Which shear strain between [110] and [001] gives GaInN2 (P-4m2) a minimum direct gap of 1.31 eV, within 0.01 eV? Each run is an HSE06@PBE calculation in GPAW. Structures were relaxed beforehand with PBEsol. Runs are limited to 0, +1.8, +3.6 and +5.4 %.

At +1.8 % the calculation gives 1.33 eV.
This is too high, but one point gives no direction. Trying +3.6 %, which gives 1.31 eV.
That is near enough to 1.31 eV, so the search ends after two runs.